Which of the crystals that contain oxygen has the wanted volume per atom?

The goal here is to find, among 9 crystals that contain oxygen, a crystal with a volume per atom of 11.777 Å³, within 0.500 Å³. Each candidate is calculated separately with PBEsol in VASP.

Here are the candidates with their mean atomic mass, which is known in advance.

<table>
<tr><th>candidate</th><th>mean atomic mass (u)</th></tr>
<tr><td>BBiO4 (I-4)</td><td>47.3</td></tr>
<tr><td>Al2SiO5 (Pnnm)</td><td>20.3</td></tr>
<tr><td>NdInSO (P4/nmm)</td><td>76.8</td></tr>
<tr><td>FeCuS2O8 (C2/m)</td><td>26.0</td></tr>
<tr><td>Ti3GeO8 (P3)</td><td>28.7</td></tr>
<tr><td>LiLa2FeO6 (R-3)</td><td>43.7</td></tr>
<tr><td>W2MoS6O3 (Cmmm)</td><td>58.7</td></tr>
<tr><td>Zn2Cd2Ge3SnO12 (R3)</td><td>44.2</td></tr>
<tr><td>Ba2NaBrO6 (Fm-3m)</td><td>47.4</td></tr>
</table>

Among crystals that contain oxygen, earlier results suggest that the volume per atom is mostly larger when the mean atomic mass is higher. The search makes use of this trend. For Ti3GeO8, the first candidate, the calculated volume per atom is 23.151 Å³. That is too high. Moving to a lower mean atomic mass, we take Al2SiO5, whose mean atomic mass is 20.3 u. Its result is 10.774 Å³. Drawing a straight line through the previous two points, the target should be near a mean atomic mass of 21.0 u. The nearest remaining candidate is FeCuS2O8, at 26.0 u, which gives 11.503 Å³. That is close enough to 11.777 Å³, and the search among the crystals is complete.